### V (bcc): finding the pressure that gives the wanted mean nearest-neighbour distance

For V (bcc), which pressure gives a mean nearest-neighbour distance of 2.523 Å? A result within 0.002 Å counts. We find out with PBEsol in VASP. Keep the available settings in mind. They are 0, 2.5, 5, 7.5 and 10 GPa, and nothing in between.

First run: at 0 GPa, we get 2.563 Å.

The last value was too high. Since pressure usually brings the atoms closer together, the right move is toward 5 GPa. The result there is 2.543 Å.

A straight line through the last two points meets the target at roughly 10.0 GPa. So we try 10 GPa next. The result is 2.524 Å.

At 10 GPa, the value is 2.524 Å. That meets the target of 2.523 Å. It took three runs.